### Screening crystals of space group P6_422 for a given volume per atom

Using PBE in the unnamed plane-wave code, we calculate the volume per atom of 12 crystals of space group P6_422 one by one until a value of 10.63 Å³, within 0.50 Å³, is found. For each candidate, the mean atomic mass is available in advance, as listed below.

```
candidate  mean atomic mass (u)
TaSi2                     79.04
B2Te                      49.74
AlO2                      19.66
Ge                        72.63
VSi2                      35.70
NbSi2                     49.69
BAs                       42.87
WSi2                      80.00
Co2Si                     48.65
BeS                       20.54
Sn                       118.71
BeH2                       3.68
```

For crystals of space group P6_422, earlier results indicate that the volume per atom is mostly larger where the mean atomic mass is higher. This trend guides the search.

NbSi2 is calculated first and gives a volume per atom of 14.74 Å³. To lower the result, we select VSi2, with a lower mean atomic mass of 35.70 u. Its value is 12.78 Å³. Drawing a straight line through the last two points gives a mean atomic mass of about 20.35 u for the target. BeS, with 20.54 u, is the nearest of those left and gives 13.44 Å³. The result for BeS does not follow the expected trend and moves away from the target. The mean atomic mass is therefore not the sole influence, and further candidates are calculated. Since the result exceeds the target, the next candidate has a lower mean atomic mass. This is BeH2 (3.68 u), which gives 8.70 Å³. The linear estimate from the last two results places the target near a mean atomic mass of 10.54 u. The closest remaining candidate is AlO2, at 19.66 u, which yields 10.16 Å³. The search is thus complete after five runs, with this crystal as the result.